The aim here is to find the pressure at which SnAs (rock salt) has a maximum zone-centre phonon frequency without LO shift of 106.6 cm⁻¹, to within 1.0 cm⁻¹. The runs were done with PET-OMAD-S in UPET. Calculations are available only at the following settings: 0, 1, 2, 3 and 4 GPa.

A first calculation at 0 GPa yields 95.1 cm⁻¹. The first run sat at one end of the available settings and its value came out too low. That leaves only the settings on one side, so the next run uses 2 GPa, which gives 107.3 cm⁻¹.

That is close enough to the target of 106.6 cm⁻¹, and the search ends. By interpolation between the runs, the value would equal 106.6 cm⁻¹ at roughly 1.89 GPa.